**Matching a target substitution energy within a set of oxygen-doped crystals**

Calculations with PBE in the unnamed code, performed for one candidate at a time, were used to find which of 17 oxygen-doped crystals has a substitution energy of -3.0 eV, within 0.2 eV.

Below, the candidates are listed together with their change in volume per atom, taken from earlier calculations.

| candidate | crystal structure | defect | change in volume (%) |
|---|---|---|---|
| HfWN2 | P-6m2 | O-doped, cell of 36 atoms | 0.17 |
| Al5GaN6 | Cm | O-doped, cell of 36 atoms | 1.03 |
| SnC | P3m1 | O-doped, cell of 24 atoms | 1.58 |
| Ca2InN | Cmcm | O-doped, cell of 32 atoms | -1.20 |
| Si3N4 | P31c | O-doped, cell of 28 atoms | 1.41 |
| CrMo7N8 | Cm | O-doped, cell of 32 atoms | 0.50 |
| YSc3InN5 | R3m | O-doped, cell of 40 atoms | -0.24 |
| TaW2Mo2N5 | P3m1 | O-doped, cell of 40 atoms | 0.93 |
| HfN | rock salt | O-doped, cell of 32 atoms | 0.29 |
| AlW2N | P6_3/mmc | O-doped, cell of 32 atoms | 0.22 |
| Nb4PC2S | P-6m2 | O-doped, +2.4% biaxial strain in the (0001) plane, cell of 32 atoms | 0.41 |
| Zr2Hf2N3 | R3m | O-doped, −0.8% biaxial strain in the (0001) plane, cell of 28 atoms | 0.05 |
| HfTa2C3 | Immm | O-doped, cell of 30 atoms | 0.25 |
| ZrB2 | P6/mmm | O-doped, cell of 24 atoms | 1.91 |
| Sr6GaN5 | P6_3/mcm | O-doped, cell of 24 atoms | 0.15 |
| Sc4In3N7 | C2/m | O-doped, cell of 28 atoms | 0.13 |
| Hf3ZnN | Cmcm | O-doped, cell of 30 atoms | -0.06 |

The choice of the next candidate was based on earlier results for oxygen-doped crystals, in which a larger change in volume per atom mostly accompanies a higher substitution energy.

For O-doped SnC, the first candidate, the calculated substitution energy is -1.9 eV.

Being too high, the value calls for a smaller change in volume per atom. For O-doped Al5GaN6, with 1.03 %, the result is -0.4 eV.

Contrary to expectation, O-doped Al5GaN6 brought the result further away. Other factors besides the change in volume per atom play a role, and the search goes on. Next, O-doped YSc3InN5 was chosen for its smaller change in volume per atom of -0.24 %, since the previous value was too high. It yields -3.0 eV.

No other candidates were needed, because this crystal meets the target of -3.0 eV within the tolerance.